Searching among crystals of four elements for a particular lattice thermal conductivity at 300 K

Using PBEsol in the unnamed code, I searched 10 crystals of four elements for a lattice thermal conductivity at 300 K of 22 W/(m K), within 1 W/(m K), one calculation at a time.

Here is the transverse speed of sound of each candidate, as found in earlier calculations.

```
candidate           transverse speed of sound (km/s)
GaIn4Sb2P3 (Imm2)                              2.304
CdAg2SiTe4 (I-42m)                             1.598
Al2Ga2InP5 (Imm2)                              3.511
CdAg2GeTe4 (I-42m)                             1.526
AlGa2Sb2As (Imm2)                              2.586
Ga4SbAsP2 (I-42m)                              2.970
MgZnCd2O4 (Amm2)                               2.166
Ga3InSb2As2 (P3m1)                             2.355
Sc2AlIn2N5 (C2/m)                              4.506
Al3In2As2P3 (R3m)                              3.047
```

Among crystals of four elements, earlier results suggest that a higher transverse speed of sound mostly goes with a higher lattice thermal conductivity at 300 K. That gave me a way to choose.

1. First up is Ga4SbAsP2, with a lattice thermal conductivity at 300 K of 24 W/(m K).
2. That is too high, so next comes a crystal with a lower transverse speed of sound: AlGa2Sb2As, with 2.586 km/s. It gives 22 W/(m K).

That value is what I was looking for, so the search ends with this crystal.